## Matching a desired formation energy across crystals that contain silicon

The aim is to identify one of 12 crystals that contain silicon with a formation energy of 0.2820 eV/atom, accurate to 0.0400 eV/atom, and AM05 calculations in Quantum ESPRESSO are carried out candidate by candidate. Previous calculations have established the volume per atom for each candidate, and the table that follows gathers these results.

```
candidate     structure  volume per atom (Å³)
HfPdSi     half-Heusler                 18.10
ZrSiCN           P4/mmm                 10.96
Ni3Si        Cu3Au type                 10.30
Si3N4             Fd-3m                  8.32
RuSi          NiAs type                 13.86
RuSi          rock salt                 14.06
SiGe          NiAs type                 17.48
Si3Ge             P-4m2                 20.69
Zr2RuSi        P6_3/mmc                 18.27
RuSi              P2_13                 12.80
RuSi        zinc blende                 18.16
Ir3Si        Cu3Au type                 13.54
```

The choice of candidates was guided by earlier results for crystals that contain silicon, in which a larger volume per atom is mostly accompanied by a higher formation energy. The first calculation, for Ir3Si, returns -0.2038 eV/atom. As the result falls short of the target, the search turns to a crystal with a larger volume per atom, namely SiGe (17.48 Å³), and obtains 0.2645 eV/atom. As this result meets the target within the tolerance, this crystal is the one being looked for, and the search was complete after two runs.